Search over share of O replaced by S for a chosen band gap of LaCO (C2/m)

Target: a band gap of 2.674 eV for LaCO (C2/m), within 0.080 eV. Calculations with r2SCAN+D3(BJ) in the unnamed plane-wave code search over share of O replaced by S. The geometries come from an earlier relaxation with r2SCAN. Available settings for runs: 0, 25, 50, 75 and 100 %, and none in between.

A first calculation at 100 % yields 2.008 eV. The first run sat at the edge of the settings and fell short. Only one side is left to try. 50 % comes next and yields 2.467 eV. A straight line through the last two runs reaches the target at about 27 %. The nearest available setting, 25 %, gives 2.859 eV. Neither 25 % nor 50 % gives a result within tolerance of the target, 2.674 eV, although the target lies between their results. The nearer one is 25 % (2.859 eV). By a straight line between the two, the target would be reached at about 37 %.